**In-plane stress of Hf2Ta3Nb2C7 (I4mm) as a function of biaxial strain in the (001) plane**

This part of the data set records a search for the biaxial strain in the (001) plane that brings the in-plane stress of Hf2Ta3Nb2C7 (I4mm) to -17.517 GPa, to within 2.000 GPa, using calculations with MACE-MPA-0 in MACE. The settings available for runs are -2, -1, +1 and +2 %, and each run uses exactly one of them.

Starting at +2 %, the value obtained is 13.813 GPa. The result up to here was too high. Given that more stretching needs more tensile stress, the appropriate next setting was -1 %, and it gave -8.187 GPa. According to a linear estimate based on the last two runs, the target is reached at about -2.3 %. The nearest available setting is -2 %, where the result is -17.302 GPa. With this the search was complete, since the result is within the tolerance.